### Crystals that contain tungsten: a search by density of states near the Fermi level

Among 10 crystals that contain tungsten, which one has a density of states near the Fermi level of 0.633 states/eV per atom, within 0.010 states/eV per atom? I find out with SCAN calculations in VASP 6.6.1, one crystal at a time. The crystal structures come from an earlier relaxation with PBEsol.

I list the known mean atomic mass for each candidate here.

| candidate | structure | mean atomic mass (u) |
|---|---|---|
| Ti2W2Si3Ge | Pmm2 | 77.5 |
| WMo5 | P2/m | 110.6 |
| W3Mo3B2P2 | Amm2 | 92.3 |
| TiWCN | R3m | 64.4 |
| AgW | R-3m | 145.9 |
| WN | wurtzite | 98.9 |
| ZrHfWN3 | P3m1 | 82.6 |
| AlW2N3 | Immm | 72.8 |
| VW2CN2 | P3m1 | 76.4 |
| Fe3WSb4 | P2/m | 104.8 |

In earlier results for crystals that contain tungsten, the mean atomic mass and the density of states near the Fermi level mostly rise together: a higher mean atomic mass usually means a higher density of states near the Fermi level. I let this guide the search.

I start with TiWCN. The calculation gives 0.308 states/eV per atom.

Too low. The next candidate should have a higher mean atomic mass, so I pick WMo5 (110.6 u), which gives 0.495 states/eV per atom.

I draw a straight line through the last two points and read off a mean atomic mass of about 144.7 u. Among those left, AgW (145.9 u) is nearest, and I get 0.626 states/eV per atom.

It matches the target of 0.633 states/eV per atom within the tolerance, so this is the crystal I was looking for.